# Which share of Lu replaced by Sc sets the mean nearest-neighbour distance of LuOs2 (P6_3/mmc) to a given value

Question: at what share of Lu replaced by Sc does the mean nearest-neighbour distance of LuOs2 (P6_3/mmc) reach 2.698 Å, within 0.002 Å? I answered this with PBE calculations in CP2K. Only 0, 25, 50, 75 and 100 % can be run, and nothing in between.

I began at 75 % and got 2.710 Å. Above the target, and one run cannot tell which way to move. At 100 %: 2.699 Å. That is close enough to 2.698 Å to be within the tolerance, so no further runs are needed.